Finding a target density of states near the Fermi level within films with (11-20) faces

Among 10 films with (11-20) faces, I search for a density of states near the Fermi level of 0.46 states/eV per atom within 0.03 states/eV per atom, using PBEsol in VASP 6.6.1 for one candidate after another.

Earlier calculations provide the mean nearest-neighbour distance for each candidate, as follows.

| candidate | crystal structure | film | mean nearest-neighbour distance (Å) |
|---|---|---|---|
| MnSb(11-20) | NiAs type | 8.0 Å | 2.65 |
| TaN(11-20) | WC type | 7.3 Å | 2.13 |
| NbN(11-20) | WC type | 10.3 Å | 2.15 |
| Ni2MoSi3(11-20) | R3m | 5.6 Å | 2.30 |
| FeNiPt(11-20) | P3m1 | 5.3 Å | 2.41 |
| HfMoN2(11-20) | P-6m2 | 6.0 Å | 2.06 |
| Ta2CN(11-20) | P3m1 | 9.7 Å | 2.02 |
| CoRh(11-20) | WC type | 7.9 Å | 2.45 |
| TaSi2C3(11-20) | P3m1 | 4.7 Å | 1.86 |
| FeCo3Pd2(11-20) | – | 8 Å, Fe at the surface | 2.39 |

Among films with (11-20) faces, those with a larger mean nearest-neighbour distance have mostly shown a higher density of states near the Fermi level in earlier results. I relied on this when selecting candidates. CoRh(11-20) comes first, and its density of states near the Fermi level is 1.52 states/eV per atom. To bring the value down, I pick TaSi2C3(11-20), with a smaller mean nearest-neighbour distance (1.86 Å), and get 0.28 states/eV per atom. A linear estimate gives a mean nearest-neighbour distance of about 1.95 Å. The nearest remaining candidate is Ta2CN(11-20) with 2.02 Å, and its result is 0.49 states/eV per atom. So this crystal is the one I was looking for, found after three runs.